Finding the thickness of a film with (10-10) faces at which InAs (wurtzite) reaches a target minimum direct gap

To find the thickness of a film with (10-10) faces that gives InAs (wurtzite) a minimum direct gap of 0.763 eV (within 0.050 eV), I ran a series of LDA calculations in CP2K. For the structures themselves, a relaxation with PBEsol was done first, and these calculations start from it. Of all the settings one might want, only 3.7, 7.4, 11.1 and 14.9 Å can actually be computed.

The first calculation is at 14.9 Å and yields 0.346 eV.

At an end of the range, the first value was too low. There is nothing further out to try, so the search steps inward to 7.4 Å, where the value is 0.783 eV.

That is within tolerance of the target, so the search stops here.